### Searching crystals of space group R3 for a set transverse speed of sound

Of 11 crystals of space group R3, we looked for one with a transverse speed of sound of 3.8 km/s to within 0.1 km/s, calculating the transverse speed of sound with PBE in CP2K for one candidate at a time. The table below lists the mean nearest-neighbour distance of each candidate from earlier calculations.

```
candidate   mean nearest-neighbour distance (Å)
Mg2HfGeO6                                 1.984
Lu2InSbO6                                 2.204
TiZn2GeO6                                 1.915
CsNaPb2F6                                 2.512
CsInPb2F6                                 2.507
NaLiTaNbO6                                1.974
Zn2GePbO6                                 1.991
NaLiTa2O6                                 1.983
GaIn2BiO6                                 2.116
Co3IrSi4                                  2.344
HfZn2GeO6                                 1.962
```

For crystals of space group R3, a larger mean nearest-neighbour distance had mostly come with a lower transverse speed of sound in earlier results, so the search followed that trend.

The transverse speed of sound of Zn2GePbO6, the first candidate, was 2.9 km/s. The result was below the target, so TiZn2GeO6 came next, at a smaller mean nearest-neighbour distance of 1.915 Å. It gave 3.8 km/s. This crystal was the one sought, which ended the search.